I look for the strain along [0001] under uniaxial stress at which the minimum direct gap of Ge4SnTe4Se (R3m) comes to 0.51 eV, within 0.01 eV, using PBE in SIESTA 5.4.2. I used structures that had been relaxed beforehand with PBEsol. Runs were possible only at -0.75, 0, +0.75 and +1.5 %, so the answer is limited to these settings.

My first run is at 0 % and yields 0.47 eV.

That is too low, and from one run I cannot tell which way to go, so I make a second run at -0.75 %. It gives 0.44 eV.

A linear estimate gives about +1.00 %. The nearest setting to that is +0.75 %, where the result is 0.51 eV.

That is close enough to the target of 0.51 eV, and the search ends here.